Searching films that contain hafnium for a target ionisation energy

In this exercise, the ionisation energy of 9 films that contain hafnium is calculated one candidate at a time, using LDA in Quantum ESPRESSO, until one comes within 0.06 eV of 5.74 eV. Each crystal structure was first relaxed with PBEsol, and the calculations were then performed on the relaxed structures.

The table below lists the band gap of every candidate, taken from earlier calculations.

```
candidate         crystal structure                     film  band gap (eV)
Zr3Hf3S4O8(001)                   –    8 Å, S at the surface           1.96
Zr3Hf3Se4O8(001)                  –   8 Å, Se at the surface           1.45
Hf5S2O8(100)                      –   12 Å, S at the surface           1.38
ZrHfO4(100)                    Pmmn                    7.1 Å           3.48
HfO2(100)                         –   12 Å, O at the surface           3.96
Hf2Sn3O10(001)                    –   8 Å, Hf at the surface           1.62
HfTeO(11-20)                   P3m1                    8.8 Å           1.03
Hf5Se2O8(100)                     –  12 Å, Se at the surface           0.24
HfTiO4(010)                P2_12_12                   10.1 Å           2.84
```

In earlier results for films that contain hafnium, crystals with a larger band gap have usually had a higher ionisation energy. The search makes use of this trend.

1. The search begins with Hf5S2O8(100), for which the result is 6.68 eV.
2. Since the value is too high, we try Hf5Se2O8(100), whose band gap is smaller at 0.24 eV. The result is 5.48 eV.
3. The value lies below the target, and the next choice is therefore HfTeO(11-20), with a larger band gap of 1.03 eV. Its result is 5.74 eV.

That is within the tolerance, so the search ends here after three runs.